Using LDA in VASP, the share of Al replaced by Ge is varied until the lattice parameter a of AlNi (CsCl type) lies within 0.0030 Å of 2.8380 Å. The available settings were limited to 0, 25, 75 and 100 %.

The search begins at 100 %, with a result of 2.9105 Å.

A value above the target came from the very first run, which used an extreme setting. Only the settings on the opposite side are left, and 25 % is tried next, giving 2.8437 Å.

Further along in the same direction, the run at 0 % gives 2.8371 Å.

This is within the tolerance, and the search ends after three runs.